One candidate at a time, PET-MAD-S 1.6+D3(BJ) calculations in UPET 0.3.1 give the minimum optical phonon frequency of 9 crystals of space group P3m1, until one reaches 190 cm⁻¹ within 3 cm⁻¹.

Each candidate's mean nearest-neighbour distance, as obtained in earlier calculations, is given in the table.

\begin{tabular}{lr}
\hline
candidate & mean nearest-neighbour distance (Å) \\
\hline
GaAlAs2 & 2.44 \\
Ga3SbAsP & 2.43 \\
Ga8Te2Se5S & 2.46 \\
HfSn4Se2S8 & 2.59 \\
GaAlN2 & 1.90 \\
GaInP2 & 2.40 \\
Al2PN & 2.01 \\
Al2BAsP2 & 2.22 \\
Zr2HfSe3S3 & 2.60 \\
\hline
\end{tabular}

For crystals of space group P3m1, earlier results show that a larger mean nearest-neighbour distance mostly goes with a lower minimum optical phonon frequency, and the choice of candidates follows this.

The search begins with Ga8Te2Se5S, at 13 cm⁻¹. The value is below the target. A candidate with a smaller mean nearest-neighbour distance, GaAlN2 at 1.90 Å, gives 190 cm⁻¹. The result is within tolerance, and the search ends with this crystal after two runs.